We have been determining, by calculation with PBEsol in Quantum ESPRESSO 7.5, which biaxial strain in the (010) plane gives GaInO3 (C2/m) a band gap of 1.41 eV to within 0.02 eV. Only the settings 0, +1.5, +3 and +4.5 % were available for runs, and no values between them have been computed.

Our starting point was 0 %, where the calculation gave 1.62 eV.

After the first run, made at an extreme of the range, came out too high, the direction of the search was fixed, and the following run at +1.5 % produced 1.53 eV.

The last two runs, joined by a straight line, point to about +3.5 %. At +3 %, the nearest setting we could use, the calculation gave 1.42 eV.

That is close enough to the target of 1.41 eV, and no further runs were needed.